Searching crystals that contain tin for a target minimum direct gap

Which of 12 crystals that contain tin has a minimum direct gap of 1.262 eV, within 0.100 eV? We calculated the minimum direct gap with LDA in CP2K, one candidate at a time. The known mean atomic mass of every candidate is listed below.

| candidate | mean atomic mass (u) |
|---|---|
| MgSnO3 (R32) | 38 |
| SnPbO3 (P4mm) | 75 |
| MgSn3C4N8 (R-3m) | 34 |
| Sn2Se3S (P3m1) | 84 |
| SiGeSn2 (P2_1/m) | 85 |
| SnO2 (C2) | 50 |
| SnS2 (Fd-3m) | 61 |
| Si3SnO8 (Fmm2) | 28 |
| MgSn5O6 (P4mm) | 59 |
| CdSn2PbS4 (C2/m) | 86 |
| CdSnF4 (R-3m) | 51 |
| CdCo2SnO6 (R3) | 44 |

Earlier results for crystals that contain tin show that those with a higher mean atomic mass mostly have a smaller minimum direct gap. We used this to guide the choice.

1. The first calculation, for SnS2, gives 1.078 eV.
2. To raise the result, we chose MgSn5O6, whose mean atomic mass is lower (59 u). This gives 1.321 eV.

This is the crystal that was sought.